Tuning the maximum zone-centre phonon frequency without LO shift of BN (P6_3/mmc) by strain along [11-20] under uniaxial stress

The question is: what strain along [11-20] under uniaxial stress brings the maximum zone-centre phonon frequency without LO shift of BN (P6_3/mmc) to 1242.40 cm⁻¹, to within 2.00 cm⁻¹? The calculations use GFN1-xTB in tblite. For this question, the set of allowed settings is fixed: 0, +1, +2 and +3 %.

The first run, at 0 %, gives 1254.69 cm⁻¹. The result of the first run, made at the edge of the range of settings, was above the target. This leaves settings on one side only. Of these, +2 % is run next, with the result 1230.02 cm⁻¹. A straight line through the last two runs reaches the target at about +1.0 %. The nearest available setting is +1 %, and it gives 1242.11 cm⁻¹. This lies within the tolerance around the target, and the search is complete after three runs.